The density of states near the Fermi level of films that contain molybdenum and the search for a target value

Sought: a crystal among 10 films that contain molybdenum with a density of states near the Fermi level of 0.425 states/eV per atom, to within 0.030 states/eV per atom. Calculations use PBE in VASP 6.6.1, one candidate after another. Earlier calculations supply the mean nearest-neighbour distance for all candidates, which are listed here.

| candidate | crystal structure | film | mean nearest-neighbour distance (Å) |
|---|---|---|---|
| NbMoCN(11-20) | P3m1 | 5.9 Å | 2.0684 |
| TiMo2N3(11-20) | – | 9 Å, Ti at the surface | 2.1023 |
| TaNbMo3(11-20) | R3m | 4.5 Å | 2.5752 |
| MoO2(001) | P4_2/mnm | 8.0 Å | 1.9185 |
| Ni2WMo2(100) | C2/m | 4.0 Å | 2.5646 |
| ReMo(10-10) | R-3m | 6.4 Å | 2.6070 |
| RuMo(11-20) | R-3m | 9.7 Å | 2.6166 |
| Ti3Co2Mo(110) | Fmm2 | 8.6 Å | 2.4287 |
| HfMoCN(11-20) | P3m1 | 7.5 Å | 2.1099 |
| TiMo(001) | P2_1/m | 20.2 Å | 2.6079 |

Earlier results for films that contain molybdenum show that those with a larger mean nearest-neighbour distance mostly have a higher density of states near the Fermi level, and this guides the choice.

The first calculation, for HfMoCN(11-20), gives 0.566 states/eV per atom. Since the value is too high, NbMoCN(11-20) follows, with its smaller mean nearest-neighbour distance of 2.0684 Å. The result is 0.409 states/eV per atom. This crystal is the one that was looked for, so the search ends here.